Among 13 films that contain silicon, the workflow seeks one with a density of states near the Fermi level within 0.010 states/eV per atom of 0.321 states/eV per atom, calculating the density of states near the Fermi level with PBE in GPAW 26.7.0 for one candidate at a time.

Each candidate's mean nearest-neighbour distance, as obtained in earlier calculations, is given here.

| candidate | crystal structure | film | mean nearest-neighbour distance (Å) |
|---|---|---|---|
| WMoSi2Ge2(100) | C2/m | 12.1 Å | 2.6167 |
| TiTaSi2(11-20) | R-3m | 3.6 Å | 2.4511 |
| TaWSi4(0001) | – | 9 Å, W at the surface | 2.5523 |
| LaTiSi2(010) | Pmc2_1 | 18.9 Å | 2.6183 |
| NbSiC2(11-20) | R3m | 9.6 Å | 1.9188 |
| CoNiSi4(110) | I4_1/amd | 3.8 Å | 2.3041 |
| ZrTiSi2(100) | – | 8 Å, Ti at the surface | 2.5083 |
| ZrTiSi2Ge2(110) | F222 | 8.8 Å | 2.5680 |
| ZrSi2(001) | Cmcm | 7.4 Å | 2.5274 |
| Ta2VSi6(001) | C222 | 19.6 Å | 2.5433 |
| CoNiSi2As2(11-20) | R3m | 4.1 Å | 2.2732 |
| HfTiSi2Ge2(100) | C2 | 6.6 Å | 2.6265 |
| TiPdSi2(100) | Pmn2_1 | 7.8 Å | 2.5043 |

Within films that contain silicon, candidates with a larger mean nearest-neighbour distance have mostly shown a higher density of states near the Fermi level in earlier results, which directs the selection.

TiPdSi2(100) comes first and gives 0.555 states/eV per atom.

Next, with a smaller mean nearest-neighbour distance: CoNiSi2As2(11-20) (2.2732 Å), giving 0.379 states/eV per atom.

The result lies above the target, so the search moves to a smaller mean nearest-neighbour distance. NbSiC2(11-20), at 1.9188 Å, gives 0.322 states/eV per atom.

This crystal is the one sought, and the search ends.